The biaxial strain in the (001) plane at which MgCd2HgSe4 (I-42m) has a mean nearest-neighbour distance of 2.6103 Å (tolerance 0.0010 Å) is determined from a series of PBEsol calculations with the unnamed plane-wave code. Calculations are available only at -2.4, -1.2, 0, +1.2 and +2.4 %.

Run 1: -2.4 %, result 2.5858 Å. It is known that stretching a crystal usually moves its atoms apart. As the value so far is too low, the search continued with -1.2 %. The result was 2.5917 Å. A straight line through the last two results puts the target near +2.6 %. At +2.4 %, the nearest setting available, the value is 2.6101 Å. This meets the target within the tolerance. No further runs were made.